# Matching a desired effective electron mass within crystals that contain gallium

Among 10 crystals that contain gallium, we seek one with an effective electron mass of 0.271 mₑ to within 0.010 mₑ, calculating the effective electron mass with LDA in SIESTA 5.4.2 for one candidate at a time.

Previously computed values of the minimum direct gap are collected for all candidates in the following table.

```
candidate	structure	minimum direct gap (eV)
Ga2Au2TeS3	C2	0.99
Al2Ga2InAs5	Cm	0.79
AlGa2N3	Imm2	2.79
Ca3Ga2Cl2O5	I4/mmm	3.66
AlGaIn2N4	Pm	0.85
GaAlAs2	R3m	0.88
Ga2AsP	Cm	1.16
ZnGa2SiO6	I4/m	1.14
AlGaIn2P4	R3m	0.84
YGa2InO6	R3	2.70
```

Earlier results for crystals that contain gallium indicate that those with a larger minimum direct gap mostly also have a larger effective electron mass, and this trend guides the choice of candidates.

Ca3Ga2Cl2O5 is calculated first and gives 0.555 mₑ. The result is above the target, so Ga2AsP, with a smaller minimum direct gap of 1.16 eV, is calculated next and gives 0.077 mₑ. With the value too low, a larger minimum direct gap is sought, and YGa2InO6 (2.70 eV) is selected. It returns 0.272 mₑ. The result agrees with 0.271 mₑ within the tolerance, so this crystal is the one sought.